**Ir (fcc): finding the pressure that gives the wanted Fermi velocity**

We want the Fermi velocity of Ir (fcc) to be 8.12 ×10⁵ m/s, give or take 0.03 ×10⁵ m/s. The setting we change is the pressure. Each run is a PBEsol calculation in FLEUR MaX-R8.1. The structures used here come from an earlier relaxation with r2SCAN. Only a fixed set of settings can be run: 0, 5, 10 and 20 GPa.

First run: at 0 GPa, we get 7.83 ×10⁵ m/s. The first run sat at one end of the settings, and the value was too low. There is nowhere to go but the other way. So the next run uses 5 GPa, which gives 7.97 ×10⁵ m/s. From the last two runs, a linear estimate puts the target at about 10.4 GPa. We take 10 GPa, the closest available. It gives 8.11 ×10⁵ m/s. That is within the tolerance, so the search stops here.